Which of the crystals of three elements has the target effective electron mass?

Using r2SCAN+D3(BJ) in VASP, we go through 11 crystals of three elements one by one, looking for an effective electron mass of 0.570 mₑ within 0.020 mₑ.

The table below lists the minimum direct gap for each candidate, taken from earlier calculations.

```
candidate         minimum direct gap (eV)
ZrSn3S8 (P2/m)                       1.37
Ga5InSe6 (Cm)                        1.26
W3Se2S4 (Cm)                         1.57
LiAuCl2 (R-3m)                       2.00
Ge3SnO8 (Cmmm)                       2.01
In2TeSe (P6_3mc)                     0.58
Bi2TeS2 (I4_1md)                     1.47
ZnSiN2 (P3m1)                        1.23
CdPbTe2 (R3m)                        0.98
AgC2N3 (Cmcm)                        3.36
TeH2O3 (P1)                          4.22
```

Earlier results for crystals of three elements show that those with a larger minimum direct gap mostly have a larger effective electron mass, which helps choose where to look next.

To start, we calculate ZrSn3S8 and get 0.526 mₑ. That is too low, so a crystal with a larger minimum direct gap is next: Bi2TeS2, whose minimum direct gap is 1.47 eV. It gives 0.574 mₑ. With that, the crystal we were after is found, after two runs.